Determination of the pressure that gives Ge2C3 (R3m) a specified mean nearest-neighbour distance

This memo describes a search for the pressure at which Ge2C3 (R3m) has a mean nearest-neighbour distance of 1.799 Å, with a tolerance of 0.001 Å. The calculations use rVV10 in the unnamed code. Calculations are available only at the following settings: 0, 2, 4, 6 and 8 GPa.

An initial run is made at 0 GPa and gives 1.804 Å.
At this stage the result is too high. It is known that pressure usually brings the atoms closer together. The search therefore moves to 4 GPa, where the value is 1.794 Å.
The linear estimate based on the last two runs is approximately 2.0 GPa. The closest setting that can be used is 2 GPa, and it yields 1.799 Å.
This meets the tolerance, and the search is complete after three runs.

All runs discussed in the preceding text are summarized in the table below, in order of execution.

| pressure (GPa) | mean nearest-neighbour distance (Å) |
|---|---|
| 0 | 1.804 |
| 4 | 1.794 |
| 2 | 1.799 |